# Finding a target density among crystals that contain bismuth

The task is to find, among 11 crystals that contain bismuth, one whose density is 7.495 g/cm³ within 0.100 g/cm³. The density comes from PBE+D3(BJ) calculations in GPAW, run for one candidate at a time. The mean atomic mass is already known for every candidate and is listed below.

\begin{tabular}{lrr}
\hline
candidate & structure & mean atomic mass (u) \\
\hline
BiSb3S4Br4 & Pm & 85.2 \\
VBiTe4 & Pmn2\_1 & 128.4 \\
Bi3SbTe4Se2 & Cm & 141.7 \\
ZnHgBiI & P3m1 & 150.5 \\
AlInBiSb & Pmm2 & 118.1 \\
Ga2BiAs & P-4m2 & 105.8 \\
TaBiI & P3m1 & 172.3 \\
GaBi & zinc blende & 139.4 \\
Bi2TeSe & P3m1 & 156.1 \\
BiI3 & P-31m & 147.4 \\
Ta2InBiSe8 & P2 & 109.8 \\
\hline
\end{tabular}

The choice follows a trend seen in earlier results for crystals that contain bismuth: those with a higher mean atomic mass mostly have a higher density as well.

For AlInBiSb, the first candidate, the result is 7.300 g/cm³.

That is too low, so the next pick has a higher mean atomic mass: VBiTe4, with 128.4 u. It gives 7.464 g/cm³.

The value is acceptably close to 7.495 g/cm³, which makes this crystal the answer.